This memo tracks a search over 13 crystals of four elements. Target band gap: 0.9 eV, within 0.2 eV. Runs use PBE in CP2K 2026.2, one crystal at a time.

Candidates and their known mean atomic mass:

| candidate | structure | mean atomic mass (u) |
|---|---|---|
| La2Pt2BiSb | P-4m2 | 166 |
| Y2GaInN4 | P-42m | 52 |
| Y2ScAlN4 | Pmm2 | 38 |
| Zr2Hf4CS5 | Cm | 89 |
| ZrHf2SiO8 | I-4m2 | 50 |
| HfNb2VN4 | P2/m | 59 |
| Mg2CuAuSn2 | P-4m2 | 91 |
| NaLaZr2O6 | I-42m | 44 |
| TiTaAlCo | Pmmm | 79 |
| YScB2O6 | R-3 | 25 |
| YScIn2N4 | Pmm2 | 52 |
| CaIrS2O | Cmcm | 62 |
| Cs2AgAsCl6 | Fm-3m | 66 |

In earlier results for crystals of four elements, mean atomic mass and band gap mostly move in opposite directions. A higher mean atomic mass points to a smaller band gap. The next candidate is picked on that basis.

We start with TiTaAlCo. Result: 0.0 eV. The value falls short. A crystal with a lower mean atomic mass should help. HfNb2VN4, at 59 u, gives 0.0 eV. The result is below target. We move to a lower mean atomic mass and pick Y2ScAlN4 (38 u). Result: 0.8 eV. This crystal fits the target 0.9 eV. The search ends here, after three runs.